## Reaching a set shortest interatomic distance in Ti (hcp) by changing the isotropic strain

Target: a shortest interatomic distance of 2.909 Å for Ti (hcp), with a tolerance of 0.003 Å. We vary the isotropic strain and calculate each case with r2SCAN in the unnamed plane-wave code. The settings we can actually compute are 0, +0.5, +1, +1.5, +2, +2.5 and +3 %, and no others.

At +1 % the result is 2.902 Å.
The value so far is too low. Since stretching the lattice lengthens the bonds, the next setting to try is +2.5 %, and it gives 2.945 Å.
The target lies between the results at +1 % and +2.5 %, so we try +2 % in between. It gives 2.931 Å.
With the target between +1 % and +2 %, we pick +1.5 % in the middle range and get 2.917 Å.
The two neighbouring settings +1 % and +1.5 % give results on either side of 2.909 Å, and both are outside the tolerance. +1 % is the nearer of the two, with 2.902 Å. If we connect the two results with a straight line, it meets 2.909 Å at about +1.23 %.

Here are all of those runs together, in the order we ran them.

```json
[
  {"strain (%)": 1, "shortest distance (Å)": 2.902},
  {"strain (%)": 2.5, "shortest distance (Å)": 2.945},
  {"strain (%)": 2, "shortest distance (Å)": 2.931},
  {"strain (%)": 1.5, "shortest distance (Å)": 2.917}
]
```